For SrHfP2 (R-3m), the pressure is varied until the change in volume per atom is within 0.08 % of −1.13 %. The runs use PBEsol in the unnamed code. Results can be obtained for 0.5, 1, 1.5 and 2 GPa, and for no setting in between or beyond.

The initial run is at 2 GPa. It gives −2.26 %. Starting from an extreme setting gave a value that is too low. That leaves settings on one side only, and the next run, with 1.5 GPa, gives −1.72 %. A linear estimate based on the last two runs gives roughly 0.95 GPa. The next run uses 1 GPa, nearest to that, and yields −1.17 %. This run is within the tolerance. No further settings are tried.